Search for a target band gap among crystals that contain tellurium

Out of 12 crystals that contain tellurium, the search looks for one with a band gap of 1.492 eV ± 0.060 eV. Each candidate is calculated in turn with r2SCAN in VASP. The mean atomic mass, known for all candidates, is given in the table below.

| candidate | structure | mean atomic mass (u) |
|---|---|---|
| CdAu2GeTe4 | Amm2 | 136.17 |
| MgAg2SnTe4 | I-42m | 108.64 |
| Zn3SnTe4 | P4/mmm | 103.16 |
| Li2TiTeO6 | R3 | 28.53 |
| Hg5Te2Se2S | Imm2 | 144.82 |
| PbTe | P6_3/mmc | 167.40 |
| Zn3Pb3TeS5 | P3m1 | 92.14 |
| In2Cu2Te3S | C2 | 96.45 |
| AlGaCu2Te4 | I-4 | 91.77 |
| Cd7Te5Se2 | R3m | 113.06 |
| LiBiTe2 | I4_1/amd | 117.78 |
| Mn3ZnTe4 | P-43m | 92.57 |

For crystals that contain tellurium, earlier results indicate that mean atomic mass and band gap mostly move in opposite directions. Candidates with a higher mean atomic mass are therefore expected to have a smaller band gap.

The first calculation, for Zn3Pb3TeS5, yields 0.000 eV. Too low, so the search moves to a lower mean atomic mass. Li2TiTeO6, with 28.53 u, gives 2.936 eV. To bring the result down, a crystal with a higher mean atomic mass is chosen, namely AlGaCu2Te4 at 91.77 u, and it yields 0.964 eV. The search ended without a match. Taken together, the results so far and the search rule place the wanted crystal at a mean atomic mass between 28.53 u and 91.77 u, but none of the untried candidates falls in that range. The closest result was that of AlGaCu2Te4, at 0.964 eV.